The question is at which biaxial strain in its plane the ionisation energy of GeSe (single layer) reaches 4.7 eV, within 0.1 eV. Calculations with HSE06@PBE in GPAW are used to answer it. Structural relaxation was carried out separately, with PBE, before the present calculations. It should be recorded that runs were possible at 0, +1.5, +3 and +6 % and at no other settings.

The initial run at +6 % returned 5.6 eV. Because the first run was made at the extreme setting and its result was too high, the search can proceed in one direction only. The run at +1.5 % followed and gave 5.0 eV. A straight line through the last two runs reaches the target at about -0.8 %. The nearest available setting, 0 %, gave 4.8 eV. The result agrees with the target of 4.7 eV within the tolerance, so no further runs are needed. The search took three runs.